We set out to find which biaxial strain in the (10-10) plane gives MgO (wurtzite) a mean nearest-neighbour distance of 1.9664 Å, within 0.0009 Å, by calculating with PET-OMAD-S in UPET. Any answer has to come from a short list, since runs are available at -2, -1, 0, +1 and +2 % and nowhere in between.

The opening run is made at +1 % and returns 1.9811 Å.

So far the value is too high. Since stretching a crystal usually moves its atoms apart, the next setting to try is -1 %, which gives 1.9716 Å.

The linear estimate from the two latest runs is about -2.1 %. Running at -2 %, the nearest possible setting, gives 1.9662 Å.

That lies within the tolerance, and no further runs are needed.